The ionisation energy of films that contain oxygen: selecting a candidate with a desired value

The aim here is to identify, among 11 films that contain oxygen, a crystal whose ionisation energy equals 6.79 eV within 0.07 eV. Candidates are calculated one after another with PBEsol in VASP.

The candidates, together with their mean nearest-neighbour distances from earlier calculations, are listed below.

<table>
<tr><th>candidate</th><th>crystal structure</th><th>film</th><th>mean nearest-neighbour distance (Å)</th></tr>
<tr><td>BiVO4(001)</td><td>I4_1/a</td><td>8.7 Å</td><td>1.827</td></tr>
<tr><td>ScAlO3(11-20)</td><td>R3c</td><td>10.1 Å</td><td>1.898</td></tr>
<tr><td>GeO2(100)</td><td>rutile</td><td>4.4 Å</td><td>1.822</td></tr>
<tr><td>YPO4(100)</td><td>–</td><td>10 Å, O at the surface</td><td>1.669</td></tr>
<tr><td>LiIO3(10-10)</td><td>P6_3</td><td>14.0 Å</td><td>1.859</td></tr>
<tr><td>NaLiAl2O4(010)</td><td>C2/m</td><td>5.7 Å</td><td>1.861</td></tr>
<tr><td>Ta2O5(010)</td><td>Pmmn</td><td>19.5 Å</td><td>1.930</td></tr>
<tr><td>HfTiO4(010)</td><td>P2_12_12</td><td>10.1 Å</td><td>1.890</td></tr>
<tr><td>NaTaO3(001)</td><td>Pnma</td><td>8.2 Å</td><td>1.999</td></tr>
<tr><td>Hf3Se2O4(100)</td><td>–</td><td>8 Å, Se at the surface</td><td>2.139</td></tr>
<tr><td>ZnSi2SnO6(001)</td><td>C2/c</td><td>5.1 Å</td><td>1.695</td></tr>
</table>

Earlier results for films that contain oxygen show that those with a larger mean nearest-neighbour distance mostly have a lower ionisation energy, and this guides the choice of candidates.

The first calculation, for Ta2O5(010), gives an ionisation energy of 5.64 eV.

Since the value falls short of the target, the next candidate should have a smaller mean nearest-neighbour distance. The choice falls on GeO2(100) (1.822 Å), which gives 8.61 eV.

A straight line through the preceding two results meets the target at a mean nearest-neighbour distance of approximately 1.888 Å. The candidate closest to this is HfTiO4(010), with 1.890 Å, and it yields 6.79 eV.

This crystal thus satisfies the criterion, and the search ends here.